Tuning the mean nearest-neighbour distance of TiSnPb2O6 (P4/mmm) through the pressure

The question here is which pressure brings the mean nearest-neighbour distance of TiSnPb2O6 (P4/mmm) to 2.1206 Å within 0.0020 Å. It is answered with PET-MAD-S 1.6 calculations in UPET. At settings other than 0, 3, 6 and 9 GPa, no runs could be done.

At 9 GPa, the first calculation gives 2.1047 Å. Up to this point the value was too low. It is known that pressure usually brings the atoms closer together, so the search moved to 3 GPa and obtained 2.1248 Å.

Between 3 GPa and 9 GPa the result passes the target, and a run at 6 GPa within this range gives 2.1145 Å. The target of 2.1206 Å lies between the results for 3 GPa and 6 GPa, which are neighbours among the available settings. Neither result is within the tolerance, so the search found no matching setting. The nearest is 3 GPa at 2.1248 Å, and linear interpolation puts the target at about 4.2 GPa.